This search covers 10 crystals that contain aluminium. The goal is a band gap of 1.068 eV, within 0.200 eV. Candidates are calculated one at a time with WC in ABINIT. Before these calculations, all structures were relaxed with LDA.

Each candidate comes with a known mean atomic mass. Here are the values.

| candidate | structure | mean atomic mass (u) |
|---|---|---|
| YAlGa2N4 | Pm | 38.9 |
| YAlGa2P4 | Pm | 47.4 |
| LiAlPI | R3m | 47.9 |
| AlN | wurtzite | 20.5 |
| AlN | zinc blende | 20.5 |
| AlN | NiAs type | 20.5 |
| AlN | Pa-3 | 20.5 |
| LuAlGa2S6 | R3 | 53.4 |
| YAlGa2As4 | Pm | 69.4 |
| ScAlGa2S6 | R3 | 40.4 |

Earlier data on crystals that contain aluminium help here. In these, the band gap is mostly smaller where the mean atomic mass is higher. This tells us which candidate to try. We begin with AlN (Pa-3), which gives 2.311 eV. The result is above the target. The next candidate should have a higher mean atomic mass. We take YAlGa2N4, whose mean atomic mass is 38.9 u. It gives 1.702 eV. The last two results give a linear estimate. The target should lie at a mean atomic mass of about 58.1 u. Among those left, LuAlGa2S6 is closest at 53.4 u. It yields 1.059 eV. This crystal meets the tolerance. The search ends after three runs.